## Matching a target mean nearest-neighbour distance among crystals of space group R3m

The target was a mean nearest-neighbour distance of 2.12 Å, within 0.02 Å, among 12 crystals of space group R3m. Each candidate was calculated separately with PET-MAD-S 1.6 in UPET 0.3.1. The candidates and their known values of mean atomic mass were as follows.

| candidate | mean atomic mass (u) |
|---|---|
| InSiP | 58.0 |
| NbSbF | 77.9 |
| Si4Ge4PbC | 62.2 |
| AlB4Sb5 | 67.9 |
| InBBi2 | 135.9 |
| NaAgBrF | 57.4 |
| Si4GeSn5 | 77.9 |
| GeSn3Te4 | 117.4 |
| Si3Sn2Pb3 | 117.9 |
| AlGa3InSb5 | 96.0 |
| Al3Ga4As4N3 | 50.1 |
| Si5Ge2SnC2 | 42.8 |

The choice of candidates followed earlier results for crystals of space group R3m, in which a higher mean atomic mass mostly came with a larger mean nearest-neighbour distance.

The first candidate, Si4Ge4PbC, gave a mean nearest-neighbour distance of 2.30 Å. A result that high called for a lower mean atomic mass. The next candidate, Si5Ge2SnC2, with a mean atomic mass of 42.8 u, gave 2.12 Å. This crystal met the tolerance, and the search stopped after two runs.